**A screen of crystals of three elements by volume per atom**

Which of 12 crystals of three elements has a volume per atom of 12.268 Å³, within 0.500 Å³? This is answered by calculating the volume per atom of one candidate at a time, with r2SCAN+SOC in the unnamed code.

For every candidate, the mean atomic mass is already known. It is given in the following table.

```
candidate,structure,mean atomic mass (u)
BaMoO4,I4_1/a,50
MgZn5Te6,P-31m,93
AuPdSn2,P-3m1,135
Zr2CN,Pmmn,52
Ga4P3N,Pm-3m,48
Sn6Te5Se,C2/m,119
PtRu2W,Heusler,145
TiNb3N4,Pmm2,48
InAu6Sn,P-6m2,177
PdPtSi,P-62m,110
Ti2CuMo,P4/mmm,64
Zr3HfO8,P4/mmm,48
```

Earlier results for crystals of three elements show that those with a higher mean atomic mass mostly have a larger volume per atom. This guides the choice of candidates.

For the first candidate, TiNb3N4, the calculation gives 10.372 Å³.

That is below the target. The next candidate therefore has a higher mean atomic mass: Ti2CuMo, at 64 u, which gives 15.071 Å³.

By a linear estimate from the last two results, the target corresponds to a mean atomic mass near 54 u. The closest remaining candidate is Zr2CN (52 u), which yields 12.577 Å³.

This crystal fits the search, and no further candidates are needed.